## Effect of pressure on the lattice parameter b of BaZr2PbO6 (Amm2)

This section determines the pressure at which BaZr2PbO6 (Amm2) has a lattice parameter b of 5.79 Å, within 0.01 Å, using PBEsol in Quantum ESPRESSO. Only the following settings are available for the runs: 0, 3, 6, 9 and 12 GPa.

A first run at 0 GPa results in 5.88 Å.

So far the value is too high. Since pressure usually shortens the lattice parameters, the next setting lies on the side that corrects this, and 6 GPa gives 5.82 Å.

From a linear estimate through the last two runs, the target lies at about 9.0 GPa. The closest setting, 9 GPa, gives 5.79 Å.

The target of 5.79 Å is met within the tolerance, and no further runs are needed.